## A wanted pressure for PbO (P4/nmm): finding the right isotropic strain

For PbO (P4/nmm), a pressure of 3.95 GPa is wanted, with a tolerance of 0.20 GPa. The isotropic strain is changed from run to run, and the pressure is calculated each time with PBE+D3(BJ) in the unnamed code. It should be kept in mind that runs are possible at -3, -2.4, -1.8, -1.2 and -0.6 % and at no other settings.

First, the calculation is run at -1.8 %, giving 2.39 GPa. So far the result is too low. It is known that compressing the lattice raises the pressure. Accordingly, -2.4 % is tried next, and 3.35 GPa is obtained. By a linear estimate through the last two points, about -2.77 % would be needed. The run is therefore made at -3 %, the nearest available setting, and gives 4.41 GPa. The search ends here without success. Between -3 % and -2.4 % there is no further setting, and the target of 3.95 GPa is passed somewhere between their results, yet both lie outside the tolerance. -3 % gives the nearest value, 4.41 GPa. Interpolating linearly, about -2.74 % would be needed.